Question: at what biaxial strain in the (0001) plane is the minimum direct gap of Zr2HfPb3O9 (P3m1) equal to 3.525 eV, within 0.007 eV? Method: LAK calculations with VASP. Only the settings -1.5, 0, +1.5 and +3 % are available for runs.

At 0 %, the first result is 3.652 eV. The result lies above the target. A second run at +3 % shows which way to go: it gives 3.524 eV. That is close enough to 3.525 eV, so we stop. An interpolation between the runs puts exactly 3.525 eV at about +2.98 %.